We look for a crystal with an elastic constant C33 of 212 GPa, within 10 GPa, among 16 crystals of space group P4/mmm, calculating one candidate after another with MACE-MPA-0 in MACE 0.3.16. Earlier calculations already give the mean nearest-neighbour distance of each candidate, as the table below shows.

| candidate | mean nearest-neighbour distance (Å) |
|---|---|
| K2BrCl | 3.386 |
| MnFeMo2 | 2.584 |
| CoNiSn4 | 2.694 |
| Nb3Co2Cu | 2.690 |
| CaMgTi2P4 | 2.614 |
| AgPd2Sn | 2.842 |
| Ba4Zr5PbO15 | 2.295 |
| FePt | 2.697 |
| TaCo2Rh | 2.643 |
| ZnCr6GeC2 | 2.076 |
| Ca2Cr2O5 | 2.088 |
| Mn6GaInC2 | 2.116 |
| Cd2Sn2Te3Se | 3.035 |
| LiInSe | 2.705 |
| MnFe4CoNi2 | 2.462 |
| CuPdIr4 | 2.585 |

Previous results for crystals of space group P4/mmm suggest a useful rule: where the mean nearest-neighbour distance is larger, the elastic constant C33 is mostly lower. The search makes use of this. We start with Cd2Sn2Te3Se, which gives 76 GPa. That is too low, so the next candidate should have a smaller mean nearest-neighbour distance: MnFeMo2, with 2.584 Å. It gives 242 GPa. A linear estimate from the two latest results places the target at about 2.666 Å in mean nearest-neighbour distance. TaCo2Rh, at 2.643 Å, is the closest remaining candidate, giving 374 GPa. Here the rule of thumb fails: the value for TaCo2Rh moves away from the target, so the mean nearest-neighbour distance cannot be all that matters. The search carries on. To bring the value down, the next choice has a larger mean nearest-neighbour distance: AgPd2Sn, at 2.842 Å, giving 134 GPa. A straight line through the last two points suggests a mean nearest-neighbour distance near 2.777 Å. Of those left, LiInSe (2.705 Å) comes closest, and yields 96 GPa. Contrary to the rule of thumb, LiInSe takes us further from the target, a reminder that the mean nearest-neighbour distance is not the whole story. We carry on. To bring the value up, the next choice has a smaller mean nearest-neighbour distance: Nb3Co2Cu, at 2.690 Å, giving 208 GPa. This crystal is the one the search set out to find.